We determine, with PET-OMat-S in UPET, the share of Cr replaced by Al at which ZnCr2S4 (spinel) attains a volume per atom of 18.31 Å³ to within 0.01 Å³. The accessible settings are restricted to 0, 25, 50, 75 and 100 %.

A first calculation at 0 % yields 18.05 Å³. The first run, at an extreme setting, gave a value too low, so only settings on one side remain. 25 % is next and gives 18.09 Å³. Continuing beyond the last setting to 50 % gives 18.14 Å³. Moving further in the same direction, to 75 %, yields 18.22 Å³. The direction is right, the step too small. At 100 %, further on, the result is 18.31 Å³. This is within tolerance of the target, and no further runs are needed.